## Searching crystals of four elements for a given minimum direct gap

The aim is to find, among 12 crystals of four elements, one with a minimum direct gap of 3.2 eV (tolerance 0.1 eV). Each candidate is calculated in turn with r2SCANh in the unnamed code. The structures had been relaxed with PBE beforehand. Known beforehand for each candidate is its mean atomic mass:

| candidate | structure | mean atomic mass (u) |
|---|---|---|
| ZrTiPb2O6 | P4/mmm | 64.9 |
| SrCaTi2O6 | Pmm2 | 31.9 |
| Ba3HfTi2O9 | P4mm | 55.3 |
| ScGaIn2O6 | R3 | 44.0 |
| AlIn3Sb2P2 | Amm2 | 84.6 |
| Mg2ZnCdO4 | Cm | 36.3 |
| AlGaIn2O6 | R3 | 42.2 |
| AlInCu2Se4 | P-3m1 | 73.1 |
| Ti2AlPt2P | R3m | 90.6 |
| Li2TaNbO6 | R-3 | 38.4 |
| GaIn2BiO6 | R3 | 60.4 |
| Ca2ZrTiO6 | P4/mmm | 31.5 |

Earlier results for crystals of four elements show that those with a higher mean atomic mass mostly have a smaller minimum direct gap. That guides the choice here. The first run, for AlIn3Sb2P2, gives 0.7 eV. The result is too low. Li2TaNbO6, whose mean atomic mass is 38.4 u and so lower, gives 4.2 eV. A straight line through the last two results puts the target at a mean atomic mass of about 51.6 u. The closest remaining candidate is Ba3HfTi2O9 (55.3 u), which gives 3.2 eV. This crystal meets the target within the tolerance. Total: three runs.